Which of 12 crystals of four elements has a minimum optical phonon frequency of 36.90 cm⁻¹, within 2.00 cm⁻¹? We calculate minimum optical phonon frequency for one candidate at a time, at the LDA level with CP2K. From earlier calculations, the mean nearest-neighbour distance of every candidate is already known and is given in the following table.

| candidate | structure | mean nearest-neighbour distance (Å) |
|---|---|---|
| Zn2CdHgS4 | P3m1 | 2.355 |
| In4SbAs2P | P3m1 | 2.610 |
| Ga3SbPN | P3m1 | 2.199 |
| In2CuPSe2 | I-4m2 | 2.453 |
| AlBSbAs | P3m1 | 2.300 |
| GaInTl2Se4 | I-42m | 2.667 |
| Al2GaAs2P | I-4m2 | 2.399 |
| AlGaPN | R3m | 2.016 |
| Al2InAsP2 | I-4m2 | 2.404 |
| Cu2ZnSnS4 | I-42m | 2.279 |
| ZnCdTeSe | R3m | 2.516 |
| ZrSi3Ge5Pb | P1 | 2.459 |

Among crystals of four elements, a larger mean nearest-neighbour distance has mostly gone with a lower minimum optical phonon frequency in earlier results. The choice of candidates follows this trend.

For In4SbAs2P, the first candidate, the calculated minimum optical phonon frequency is 30.08 cm⁻¹.

A smaller mean nearest-neighbour distance is needed, and ZnCdTeSe (2.516 Å) is calculated next, returning 38.85 cm⁻¹.

With a result of 38.85 cm⁻¹, ZnCdTeSe reaches the target of 36.90 cm⁻¹ in two runs.